Here the question is which of 14 films that contain lanthanum reaches an ionisation energy of 5.0 eV, give or take 0.1 eV. The ionisation energy is computed for one candidate at a time, with PBE in GPAW.

The band gap of each candidate is known from earlier calculations and is listed in the table below.

| candidate | crystal structure | film | band gap (eV) |
|---|---|---|---|
| KLaTi2O6(100) | I-42m | 11.1 Å | 2.410 |
| NaCaLaI6(11-20) | P312 | 7.9 Å | 2.477 |
| La2SnS5(100) | Pbam | 4.0 Å | 1.280 |
| LaTiTaO6(11-20) | P312 | 7.9 Å | 2.745 |
| LaNbSi2O8(100) | I-4m2 | 10.4 Å | 2.369 |
| LaAgO2(11-20) | R-3m | 7.7 Å | 2.477 |
| RbLaO2(11-20) | R-3m | 3.8 Å | 2.148 |
| La2WO6(11-20) | R-3 | 9.6 Å | 2.972 |
| Na2LaLuS4(010) | C2/m | 10.1 Å | 2.110 |
| LaInO3(001) | Pnma | 11.5 Å | 2.066 |
| Ba2LaNbO6(010) | C2/m | 9.2 Å | 2.089 |
| LaYSc2In2N6(110) | – | 10 Å, La at the surface | 0.485 |
| Ba2LaTaO6(010) | C2/m | 9.2 Å | 2.047 |
| LaCuTeO(100) | P4/nmm | 8.4 Å | 1.192 |

Among films that contain lanthanum, a larger band gap has mostly gone with a higher ionisation energy in earlier results. This guides which candidate to try next.

We start with La2WO6(11-20), which gives 5.8 eV. Since the result is above the target, the next candidate should have a smaller band gap. We choose NaCaLaI6(11-20) (2.477 eV), which gives 6.3 eV. With NaCaLaI6(11-20), the result moved the wrong way. The rule of thumb is only a rough guide, and the band gap is not all that matters. We carry on. Because the last result is too high, the next choice is Ba2LaTaO6(010), a crystal with a smaller band gap (2.047 eV). It gives 5.0 eV. This crystal therefore meets the target of 5.0 eV, and the search is complete.